We vary the biaxial strain in the (001) plane for TiO2 (I4_1/amd). The goal is a density of 3.764 g/cm³, within 0.004 g/cm³. The calculations use MACE-MPA-0 in MACE. Only a fixed set of settings is available. These are -1.2, 0, +1.2 and +2.4 %.

The first run is at 0 %. It gives 3.744 g/cm³.

The last result was too low. The next step follows from the fact that stretching a crystal usually lowers its density. We therefore try -1.2 %. The run gives 3.765 g/cm³.

The tolerance is met. The search took two runs in total.